Calculations with PBE in VASP 6.6.1 are used to find which of 9 crystals that contain zirconium reaches a density of states at the Fermi level of 0.252 states/eV per atom, within 0.030 states/eV per atom. We go through the candidates one by one. Before we begin, it helps to see what is known. Earlier calculations give the following mean nearest-neighbour distances for the candidates.

| candidate | mean nearest-neighbour distance (Å) |
|---|---|
| Cs2ZrBr2F4 (P4/mmm) | 2.63 |
| Cs2ZrCl2F4 (P4/mmm) | 2.56 |
| Sr2ZrRuO6 (P4/mmm) | 2.18 |
| ScZr3 (Cu3Au type) | 3.20 |
| ZrVC2 (P4/mmm) | 2.21 |
| Cs2ZrI2F4 (P4/mmm) | 2.70 |
| ZrHfCu2 (Pmma) | 2.65 |
| ZrTaCu2 (Pmma) | 2.60 |
| ZrVSi2 (Cmmm) | 2.56 |

Among crystals that contain zirconium, a larger mean nearest-neighbour distance has mostly gone with a higher density of states at the Fermi level in earlier results. This helps us decide which candidate to try.

The search opens with Cs2ZrBr2F4, whose density of states at the Fermi level turns out to be 0.433 states/eV per atom. Too high. To bring the value down, we move to a smaller mean nearest-neighbour distance. The next candidate is Cs2ZrCl2F4 with 2.56 Å, and it gives 0.420 states/eV per atom. We are above the target, so the next crystal should have a smaller mean nearest-neighbour distance. ZrVC2 fits, with 2.21 Å, and gives 0.512 states/eV per atom. The result for ZrVC2 moved away from the target, against the rule of thumb. So the mean nearest-neighbour distance is not all that matters. The search goes on. We are above the target, so the next crystal should have a smaller mean nearest-neighbour distance. Sr2ZrRuO6 fits, with 2.18 Å, and gives 0.266 states/eV per atom. That is close enough to 0.252 states/eV per atom, and the search ends with this crystal.